Determination of the pressure required for a target elastic constant C44 in Mg2Si (antifluorite)

The pressure at which the elastic constant C44 of Mg2Si (antifluorite) reaches 52.13 GPa, within 0.70 GPa, was determined from PBEsol calculations performed with VASP 6.6.1. The search is limited to the values 0, 2, 4 and 6 GPa, at which calculations can be performed.

The first calculation, performed at 0 GPa, yielded 46.61 GPa. The first run was performed at an end of the range of settings and fell short of the target. The remaining candidates therefore lay on one side only, and the calculation was repeated with 4 GPa, giving 53.69 GPa. The target lies between the results at 0 GPa and 4 GPa, so 2 GPa was chosen next. It gave 50.38 GPa. No setting was found that meets the tolerance. The results for 2 GPa and 4 GPa, two neighbouring settings, lie on either side of 52.13 GPa. With 53.69 GPa, 4 GPa comes closest. Interpolating linearly between the two results gives an estimate of about 3.1 GPa.